# Selecting the strain along [1-100] under uniaxial stress for a given band gap in ZnSnO3 (R3c)

For ZnSnO3 (R3c), the strain along [1-100] under uniaxial stress is to be found at which the band gap equals 0.83 eV within 0.01 eV. To this end, a series of calculations is performed in SIESTA with PBEsol. Runs were possible at 0, +1.5, +3 and +4.5 % only, and the discussion below is confined to these settings.

The search begins at +1.5 %, where the result is 0.93 eV. The result is too high. Since one run alone does not indicate the direction in which to proceed, a further calculation follows at +3 %, which yields 0.88 eV. A straight line through the last two results reaches the target at about +4.5 %. The nearest available setting is +4.5 %, which gives 0.83 eV. This is sufficiently close to the target value of 0.83 eV, and the search ends here.